## A numerical search through crystals of space group C2 for a wanted formation energy

Aim: a crystal among 9 crystals of space group C2 with a formation energy of -0.3917 eV/atom, within 0.0800 eV/atom. Method: PBE in VASP 6.6.1, one candidate at a time.

For every candidate I already have the mean atomic mass:

```
candidate,mean atomic mass (u)
TeSe5,87.1
Sc2Ta2AlGa3Si4,66.7
Fe6BP,47.1
Mg2SiSnP4,39.9
Lu2Y2S3O3,67.2
ZrTaSi2Ge2,78.9
GaHgTeSe,119.2
In4Ag3AuI4N4,96.5
TiMoBi2O8,57.5
```

For crystals of space group C2, earlier results show the mean atomic mass and the formation energy mostly rising together: a higher mean atomic mass, a higher formation energy. I choose the candidates with this in mind.

I begin with Lu2Y2S3O3 and obtain a formation energy of -2.6718 eV/atom.

The value is below the target. I move to GaHgTeSe, whose mean atomic mass is higher (119.2 u), and obtain -0.1948 eV/atom.

Too high. The next candidate has a lower mean atomic mass: In4Ag3AuI4N4 (96.5 u). The result is 0.2024 eV/atom.

The result for In4Ag3AuI4N4 moved away from the target, against the rule of thumb. The mean atomic mass is clearly not all that counts. I continue the search. With the result above the target, I go to a lower mean atomic mass and calculate ZrTaSi2Ge2 (78.9 u). It gives -0.4163 eV/atom.

This crystal is the one I was looking for, so the search ends here.